## Crystals that contain boron: screening by band gap

This section searches 11 crystals that contain boron for one whose band gap is 4.38 eV, within 0.20 eV. Each candidate is calculated separately with AM05 in SIESTA 5.4.2. The structures used here had been relaxed previously with a separate method, r2SCAN. The table below lists each candidate together with its mean atomic mass, which is already known.

| candidate | mean atomic mass (u) |
|---|---|
| B6PN5 (Cm) | 13.8 |
| Ga2BAs3 (P3m1) | 62.5 |
| Ta3B2 (P4/mbm) | 112.9 |
| LaScB2Te6 (R-3) | 97.1 |
| BP (zinc blende) | 20.9 |
| AlB2N3 (Cmc2_1) | 15.1 |
| W2B (Pbcn) | 126.2 |
| LiBO2 (P2_1/c) | 12.4 |
| NaLiB2C2 (P-6m2) | 12.6 |
| YScBN3 (Imm2) | 31.1 |
| Cr4BC (I422) | 38.5 |

For crystals that contain boron, a higher mean atomic mass has in earlier results usually been accompanied by a smaller band gap. The next candidate was selected accordingly. The first candidate is BP, with a calculated band gap of 1.18 eV. The result lies below the target, so LiBO2, whose mean atomic mass is lower at 12.4 u, is calculated next. It yields 5.85 eV. The straight line through the two latest results indicates a mean atomic mass of about 15.1 u. Among those left, AlB2N3, at 15.1 u, is nearest. It yields 4.26 eV. Its value lies within the tolerance, and it is thus the crystal sought.